This search looks for the biaxial strain in the (001) plane that brings the density of CdTe (zinc blende) to 5.91 g/cm³ within 0.01 g/cm³. All runs use LDA in CP2K. Only the settings -1.5, -0.75, 0, +0.75 and +1.5 % were available for the runs.

With the setting at 0 %, the first result is 5.94 g/cm³.

So far the result is too high, and because stretching a crystal usually lowers its density, the search moves to +0.75 %. There the calculation gives 5.91 g/cm³.

Here the target of 5.91 g/cm³ is met within the tolerance, after two runs in total.